# Volume per atom of Al5GaN6 (P31m) as a function of strain along [1-100] under uniaxial stress

At which strain along [1-100] under uniaxial stress does the volume per atom of Al5GaN6 (P31m) come to 10.888 Å³, within 0.006 Å³? Calculations with PBE in Quantum ESPRESSO give the answer. Calculations are available only at the following settings: -1, -0.5, 0, +0.5 and +1 %.

Starting at 0 %, we obtain 10.848 Å³. Given that the value is too low and that stretching a crystal usually gives it more volume, the appropriate next setting is +1 %. It yields 10.904 Å³.

A straight line through the two latest points meets the target at roughly +0.71 %, so the next run is at the nearest available setting, +0.5 %. It yields 10.876 Å³. The search ends without a match. Between +0.5 % and +1 % the result crosses 10.888 Å³, yet both miss the tolerance. +0.5 % comes closest, giving 10.876 Å³. By linear interpolation, the target would be reached near +0.71 %.